### The effective electron mass of crystals that contain aluminium: a targeted search

Among 8 crystals that contain aluminium, we seek one whose effective electron mass equals 0.148 mₑ within 0.006 mₑ. The effective electron mass is computed with TASK in GPAW 26.7.0, for a single candidate per run. We took the crystal structures from an earlier relaxation with HSE06. Earlier calculations already give the band gap for every candidate. These values are collected in the following table.

| candidate | band gap (eV) |
|---|---|
| AlAuSe2 (I-42d) | 1.3 |
| AlCd2AgS4 (I-42m) | 2.8 |
| Ba2TaAlO6 (Fm-3m) | 4.7 |
| AlCd2AgSe4 (I-42m) | 2.2 |
| AlN (rock salt) | 6.6 |
| AlCuSe2 (I-42d) | 2.2 |
| AlCuTe2 (Ama2) | 0.8 |
| AlGaCu2Se4 (I-4) | 1.5 |

To guide the choice, we rely on a trend seen in earlier results for crystals that contain aluminium: where the band gap is larger, the effective electron mass is mostly larger as well.

1. For AlCuSe2, the first candidate, the effective electron mass is 0.191 mₑ.
2. Too high. The next candidate should have a smaller band gap, so we take AlGaCu2Se4, whose band gap is 1.5 eV. Result: 0.178 mₑ.
3. That is too high, so a crystal with a smaller band gap is next: AlAuSe2, with a band gap of 1.3 eV. It gives 0.147 mₑ.

That meets the target of 0.148 mₑ, so the search stops with this crystal.